## How the density of InCuSe2 (I-42d) depends on biaxial strain in the (001) plane: status of the search

The aim of this search is the biaxial strain in the (001) plane that brings the density of InCuSe2 (I-42d) to 5.686 g/cm³ within 0.005 g/cm³. All runs use PBEsol in VASP. My runs are restricted to 0, +1, +2 and +3 %.

At 0 % I get 5.786 g/cm³.

The value so far was too high. Since stretching a crystal usually lowers its density, I moved to +1 %, on the side this points to, and obtained 5.749 g/cm³.

On a linear estimate through the last two runs, the target lies at about +2.7 %. I used +3 %, the nearest available, and obtained 5.684 g/cm³.

Since this is within the tolerance, no further runs were needed.